### What pressure gives LaAlO3 (R-3c) the lattice thermal conductivity at 300 K we want?

The aim is to find the pressure that gives LaAlO3 (R-3c) a lattice thermal conductivity at 300 K of 8.3 W/(m K), within 0.1 W/(m K). This is worked out with a series of calculations using PBEsol in VASP. The possible settings are 0, 1.5, 3 and 4.5 GPa. Runs at other values are not an option.

At 0 GPa, the first calculation comes out at 7.8 W/(m K). The opening run sat at one end of the range of settings, and its value was too low. With only one direction left to explore, we move to 3 GPa, which produces 8.7 W/(m K). The linear estimate from the last two runs is about 1.7 GPa. The nearest setting to that is 1.5 GPa, and the run there gives 8.3 W/(m K). That is close enough, and the search ends.